The question was at which strain along [010] under uniaxial stress the minimum direct gap of ZrSi2N4 (Pm) would be 1.89 eV, with a tolerance of 0.02 eV. It was answered by runs with PBE in the unnamed plane-wave code. Only the settings -3.6, -2.4, -1.2 and 0 % were open to calculation.

The first run, at 0 %, gave 2.26 eV.

At the outermost setting, the first run had returned a value above the target. The search continued on the one remaining side with −2.4 %, which gave 2.03 eV.

From the last two runs, a linear estimate placed the target at roughly −3.9 %. The nearest setting available was −3.6 %, which gave 1.88 eV.

This was within the tolerance, and the search ended.